At which biaxial strain in the (0001) plane does the minimum direct gap of MoSeS (P-6m2) reach 0.88 eV, to within 0.02 eV? Calculations with LDA in CP2K can answer that. The atoms sit where a prior relaxation with PBE+D3(BJ) placed them. Not every setting is open to calculation. Runs can be carried out at -2.25, -1.5, -0.75 and 0 % only.

At −1.5 %, the starting point, the result is 1.07 eV.

The value is above the target. With a single point the direction is unclear, so the next run is at 0 %, giving 0.87 eV.

With that, the target of 0.88 eV is met within the tolerance after two runs.